The aim is to find, among 12 crystals that contain hafnium, one with a mean nearest-neighbour distance of 1.966 Å to within 0.010 Å. Each candidate is calculated in turn with PBE+U in the unnamed plane-wave code.

We start from the mean atomic mass of each candidate, already available and shown below.

```
candidate                  mean atomic mass (u)
HfTiO4 (P-42_1m)                           48.4
HfGeO4 (Cmmm)                              52.5
ZrHfO4 (P-42_1m)                           55.6
ZrHfO4 (P-4m2)                             55.6
Hf3GeO8 (P4/mmm)                           61.3
Ba2HfTiO6 (P4/mmm)                         59.7
HfO2 (P4_2/nmc)                            70.2
HfTiO4 (I4_1/a)                            48.4
La2HfPbO6 (R-3)                            76.0
HfPbO3 (cubic perovskite)                  86.7
HfGeO4 (F-43m)                             52.5
SrCaHf2O6 (Cmmm)                           58.1
```

The choice is guided by earlier results for crystals that contain hafnium: where the mean atomic mass is higher, the mean nearest-neighbour distance is mostly larger as well.

We begin with ZrHfO4 (P-42_1m), which gives 2.106 Å. Too high. The next choice is HfTiO4 (I4_1/a), whose mean atomic mass of 48.4 u is lower, and its result is 1.914 Å. Since the value is below the target, we turn to HfGeO4 (Cmmm), with a higher mean atomic mass of 52.5 u. It returns 1.960 Å. This is within the tolerance, so this crystal is the one sought.